Tuning the in-plane stress of Si2GeSn (Cm) by biaxial strain in the (001) plane

Problem: find the biaxial strain in the (001) plane for which the in-plane stress of Si2GeSn (Cm) equals 0.75 GPa within a tolerance of 0.20 GPa. Calculations use PBEsol in GPAW. Consider only -1, -0.5, +0.5 and +1 %, since runs at any other setting are not possible here.

We begin at +1 % and obtain 1.58 GPa.

The current result is too high. It is known that more stretching needs more tensile stress. The search therefore moves to +0.5 %, which gives 0.80 GPa.

Since this agrees with the target 0.75 GPa within the tolerance, the search stops here.